The lattice parameter c of Li2Cd2AsN (R3m) depends on the pressure. The setting at which it reaches 19.0670 Å, within 0.0500 Å, is located here by calculations with PET-OMat-S in UPET. Calculations can be performed only at the following settings: 0, 5, 10 and 15 GPa.

The search begins at 10 GPa, where the value obtained is 19.2996 Å. The next run uses 15 GPa and gives 19.0426 Å. This setting was chosen because the value so far was too high, and pressure usually shortens the lattice parameters. The result is thus close enough to the target, and the search is complete after two runs.